**Dependence of the minimum optical phonon frequency of LiNbF6 (R-3) on biaxial strain in the (0001) plane**

The biaxial strain in the (0001) plane at which the minimum optical phonon frequency of LiNbF6 (R-3) reaches 42.5 cm⁻¹, within 2.0 cm⁻¹, is sought by calculations with PBEsol in Quantum ESPRESSO. Runs are possible only at the following settings: -3, -2, -1 and 0 %.

A first run is made at 0 % and gives 12.8 cm⁻¹. The first run was made at one end of the available settings, and its value was too low. Only settings on one side remain, so -2 % was run next. It gave 34.1 cm⁻¹. By linear estimate, the target should be reached at about -2.8 %. The next run is therefore made at -3 %, which gives 43.4 cm⁻¹. This is within the tolerance, and the search ends after three runs.